We looked for the share of S replaced by Se at which the density of SnS2 (Fd-3m) comes to 5.078 g/cm³, give or take 0.090 g/cm³. All runs were done with PBE in the unnamed plane-wave code. Keep in mind that results exist only at 0, 25, 50, 87.5 and 100 %.

At 0 %, the first result is 4.136 g/cm³. At the end of the range, the first run gave a value that is too low. That leaves settings on one side only. Next is 25 %, which gives 4.499 g/cm³.

Going by a straight line through the last two runs, the target should be at about 65 %. Running at the nearest setting, 50 %, gives 4.835 g/cm³. Right direction, too small a step. A run further along, at 87.5 %, comes out at 5.293 g/cm³. The search ends without a match. The target of 5.078 g/cm³ falls between the results for 50 % and 87.5 %, two neighbouring settings, and neither comes close enough. The nearest is 87.5 % at 5.293 g/cm³, and a linear estimate puts the target at about 70 %.

Here are all the runs described above, in the order they were made.

```
share replaced (%)	density (g/cm³)
0	4.136
25	4.499
50	4.835
87.5	5.293
```